**Selecting among point defects in crystals that contain nitrogen by substitution energy**

The question is which of 16 point defects in crystals that contain nitrogen has a substitution energy of 1.4 eV, within 0.1 eV. The substitution energy is calculated with SevenNet-l3i5 in SevenNet, for one candidate at a time. For each candidate, the change in volume per atom is already known from earlier calculations. The following table gives these values.

| candidate | crystal structure | defect | change in volume (%) |
|---|---|---|---|
| YSc2InN4 | P4/mmm | C-doped, cell of 32 atoms | 0.261 |
| Ti8N5 | P-4m2 | F-doped, cell of 26 atoms | 0.361 |
| SiGeN2O | Cm | F-doped, cell of 30 atoms | 1.237 |
| Y3In2N5 | R-3m | Zn-doped, cell of 30 atoms | -1.287 |
| Nb2N | P-31m | O-doped, cell of 27 atoms | 0.205 |
| Cr2WMoN4 | P3m1 | Ti-doped, cell of 32 atoms | -0.321 |
| Hf3ZnN | Cmcm | C-doped, cell of 30 atoms | 0.543 |
| Ti3Nb2N5 | C2/m | C-doped, cell of 30 atoms | 0.447 |
| Y2Sc2InN5 | R3m | Pb-doped, cell of 40 atoms | 1.127 |
| Zr3InN2 | P6_3/mmc | P-doped, cell of 36 atoms | 2.055 |
| Ge3Sn3N8 | R-3m | Bi-doped, cell of 28 atoms | 2.100 |
| Ge2N2O | Cmc2_1 | P-doped, cell of 30 atoms | 2.197 |
| Al5GaN6 | R3 | Si-doped, cell of 48 atoms | -0.396 |
| Al3AsN2 | Imm2 | Te-doped, cell of 30 atoms | 2.215 |
| SiGe2Sn3N8 | Imm2 | Ga-doped, cell of 28 atoms | -0.211 |
| ScZr3N4 | Pm-3m | C-doped, cell of 32 atoms | 0.592 |

Among point defects in crystals that contain nitrogen, the change in volume per atom and the substitution energy mostly rise together. So a larger change in volume per atom points to a higher substitution energy. This guides the next choice.

1. First, O-doped Nb2N is calculated. The result is -0.2 eV.
2. This lies below the target. A crystal with a larger change in volume per atom is tried next: F-doped SiGeN2O, at 1.237 %. The result is 0.6 eV.
3. The value is too low. So the search moves to a larger change in volume per atom. The next candidate is P-doped Zr3InN2 (2.055 %), which gives 1.4 eV.

This crystal fits. Three runs were made in all.